This section seeks the biaxial strain in its plane at which InClO (single layer) attains an electron affinity of 5.400 eV, to within 0.020 eV, using PBE+D3(BJ) as implemented in GPAW. Structural relaxation had been performed earlier with PBE, and the resulting crystal structures were used as they were. Calculations are available only at -1.2, 0, +1.2 and +2.4 %, so the answer can be given only in terms of these settings.

Starting at 0 %, the first run returns 5.129 eV.

The value lies below the target, but one run alone cannot show which way to go, and a second run at +1.2 % therefore follows. It gives 5.258 eV.

From a straight line through the last two results, the target should be reached at about +2.5 %, and the run at the nearest available setting, +2.4 %, yields 5.396 eV.

Since this agrees with the target of 5.400 eV within the tolerance, no further runs are needed.